Goal: among 14 point defects in crystals that contain nickel, find one whose substitution energy is 1.83 eV within 0.09 eV. Method: LDA calculations in VASP 6.6.1, one candidate after another.

Earlier calculations give the change in volume per atom of each candidate, as listed below.

| candidate | crystal structure | defect | change in volume (%) |
|---|---|---|---|
| NiSnSb2 | R3m | Fe-doped, cell of 28 atoms | -1.80 |
| HfNiSn | half-Heusler | Al-doped, cell of 24 atoms | -0.72 |
| Y2Ni2SiTe | R3m | Hf-doped, cell of 24 atoms | -1.34 |
| CoNiSi4 | R-3m | In-doped, cell of 24 atoms | 3.30 |
| Co3NiSi8 | Pm-3m | Sb-doped, cell of 24 atoms | 3.37 |
| TiNiCu | I4mm | Fe-doped, cell of 27 atoms | 0.00 |
| NiSi2 | fluorite | Mn-doped, cell of 24 atoms | -1.07 |
| CoNi3Si8 | Pmmm | Zn-doped, cell of 24 atoms | 3.75 |
| FeCoNi2B4 | Pm | Mn-doped, cell of 32 atoms | 0.16 |
| AlNi | CsCl type | Ge-doped, cell of 32 atoms | 0.14 |
| Al4Ni2AgRu | P4/mmm | Li-doped, cell of 32 atoms | -1.15 |
| LaNiBN | P4/nmm | Cu-doped, cell of 32 atoms | 0.49 |
| NiPtSi2 | Pmn2_1 | Zn-doped, cell of 32 atoms | 1.58 |
| Co3Ni2Si10 | C2/m | Cu-doped, cell of 30 atoms | 0.75 |

For point defects in crystals that contain nickel, earlier results give a useful rule: when the change in volume per atom is larger, the substitution energy is mostly higher too. The choice below follows this rule. The first candidate is Fe-doped NiSnSb2. Its substitution energy comes out as 0.87 eV. The result is below the target. The next choice is a crystal with a larger change in volume per atom: Fe-doped TiNiCu, at 0.00 %. It gives 0.49 eV. For Fe-doped TiNiCu, the value went the wrong way, contrary to the rule of thumb. This shows that the change in volume per atom is not the only factor. We continue. To raise the result, we choose a larger change in volume per atom. The candidate In-doped CoNiSi4 (3.30 %) gives 1.88 eV. The result lies within the tolerance around the target, which makes this crystal the answer to the search.